The goal is a volume per atom of 30.834 Å³, within 0.700 Å³. We test 12 crystals of space group C2/m one by one, using LDA in VASP 6.6.1. The table lists the mean atomic mass of each candidate, which is already known.

| candidate | mean atomic mass (u) |
|---|---|
| LiAsI4 | 98 |
| Pb4Te2SeS | 149 |
| Li2TaSbO6 | 41 |
| TiTa2Al9 | 54 |
| TaMo5N6 | 62 |
| Si4Ge | 37 |
| La2AlGaS6 | 57 |
| BiP6 | 56 |
| TiNbSi4 | 42 |
| La2AlGaSe6 | 85 |
| La2AlGaO6 | 47 |
| TaNbV2S8 | 53 |

For crystals of space group C2/m, mean atomic mass and volume per atom mostly rise together in earlier results. A higher mean atomic mass therefore suggests a larger volume per atom.

A first calculation, for La2AlGaSe6, gives 23.420 Å³. Since the value is too low, we try LiAsI4. Its mean atomic mass of 98 u is higher. The result is 30.789 Å³. This is the crystal sought. In total, two runs were made.